This section looks for the share of Sr replaced by Ba that brings the density of states near the Fermi level of SrCa5 (C2/m) to 1.272 states/eV per atom within 0.005 states/eV per atom. Each run is a PBE calculation in the unnamed code. Calculations are limited to this set: 0, 33.3, 66.7 and 100 %.

The first setting is 100 %, which gives 1.304 states/eV per atom.
The first run used the setting at one end of the range, and its result was already too high. That leaves only the settings on one side, so the next run uses 33.3 %, which gives 1.242 states/eV per atom.
A straight line through the last two runs reaches the target at about 66 %. The nearest setting available is 66.7 %, which gives 1.273 states/eV per atom.
This value is close enough to the target, and we stop after three runs.